This search goes through 12 crystals of space group R3m that contain arsenic for an elastic constant C13 of 26.1 GPa, within 0.5 GPa. PET-OMAD-S calculations in UPET treat one candidate at a time. Known values of the mean nearest-neighbour distance, from earlier calculations:

```
candidate     mean nearest-neighbour distance (Å)
InCdAsS                                      2.56
CdSnAsN                                      2.32
Al2GaInBAs5                                  2.36
Be2Pb2AsP3                                   2.33
Ga7Sb4As3                                    2.52
Bi4SbAs3                                     2.85
Al2Ga3AsN4                                   1.98
In2AsP                                       2.57
GaIn3As3P                                    2.55
SrAg4SbAs                                    2.79
Ga4In3Sb2As5                                 2.55
Mg2AsI                                       2.61
```

Earlier results for crystals of space group R3m that contain arsenic show that those with a larger mean nearest-neighbour distance mostly have a lower elastic constant C13. This guides the choice of candidate.

The search starts with Be2Pb2AsP3, which gives 37.0 GPa.

Above the target. GaIn3As3P has a larger mean nearest-neighbour distance, 2.55 Å, and gives 34.5 GPa.

The last result is too high. A larger mean nearest-neighbour distance points to Mg2AsI (2.61 Å), which gives 8.5 GPa.

Linear estimate: a mean nearest-neighbour distance of about 2.57 Å. Nearest remaining candidate: In2AsP, at 2.57 Å. Result: 33.0 GPa.

After four runs, no match has been found. The results and the guiding rule place the mean nearest-neighbour distance of the wanted crystal between 2.57 Å and 2.61 Å, but no untried candidate lies in that interval. The nearest value came from In2AsP: 33.0 GPa.